### Crystals of three elements: screening for a given elastic constant C11

Among 11 crystals of three elements, I wanted one with an elastic constant C11 of 141.7 GPa, to within 4.0 GPa. The elastic constant C11 was calculated with PET-MAD-S 1.6+D3(BJ) in UPET for one candidate at a time. I collected the mean nearest-neighbour distance of the candidates from earlier calculations in this table:

```
candidate  structure  mean nearest-neighbour distance (Å)
BiSbI6          P312                                 3.04
NaAgSe        P4/nmm                                 2.80
MgZn3I8        P-3m1                                 2.85
Zr3Si3N8         P-6                                 1.83
Ga8Se7S         P3m1                                 2.44
Cd3Hg2Te5        R3m                                 2.82
Li3BiSe3         R3c                                 2.54
Al2InP3        I-4m2                                 2.40
ZrPI            P3m1                                 2.70
Mg2AgSb      Heusler                                 2.98
Al5GaN6         P31m                                 1.89
```

In earlier results for crystals of three elements, the elastic constant C11 is mostly lower when the mean nearest-neighbour distance is larger. This trend guides the choice.

For BiSbI6, the first one I calculated, the elastic constant C11 is 25.9 GPa. Below the target, so I went to a smaller mean nearest-neighbour distance. Li3BiSe3 (2.54 Å) gives 53.5 GPa. Too low. I moved to Al2InP3, whose mean nearest-neighbour distance is smaller at 2.40 Å, and got 139.5 GPa. This is the crystal I was looking for, so the search ends here.